### SrAgAs (P6_3/mmc): strain along [1-100] under uniaxial stress required for a target mean nearest-neighbour distance

The aim is the strain along [1-100] under uniaxial stress that brings the mean nearest-neighbour distance of SrAgAs (P6_3/mmc) to 2.762 Å, within 0.002 Å. Calculations with LDA in VASP answer this. The accessible settings are limited to -2.4, -1.2, 0, +1.2 and +2.4 %.

At 0 %, the first run yields 2.804 Å.

The result is too high. It is known that stretching a crystal usually moves its atoms apart, which points to −2.4 %. The run at −2.4 % gives 2.763 Å.

This meets the target within tolerance, which ends the search.